**Zn2CdSe2S (Cm): finding the strain along [100] under uniaxial stress that gives a chosen uniaxial stress**

The aim here is to find the strain along [100] under uniaxial stress that gives Zn2CdSe2S (Cm) a uniaxial stress of -0.337 GPa, within 0.080 GPa. I ran the calculations with PBEsol in SIESTA 5.4.2. The settings are limited to -1, -0.5, +0.5 and +1 %, so any run has to use one of them.

I began with a run at +0.5 % and got 0.372 GPa. The current value is too high. More stretching needs more tensile stress, so I chose -1 % as the next setting. It gave -0.765 GPa. A linear estimate from the last two runs points to about -0.44 %. I used -0.5 %, the closest available setting, and it gave -0.379 GPa. Since this lies within the tolerance, no further runs were needed. The search took three runs in total.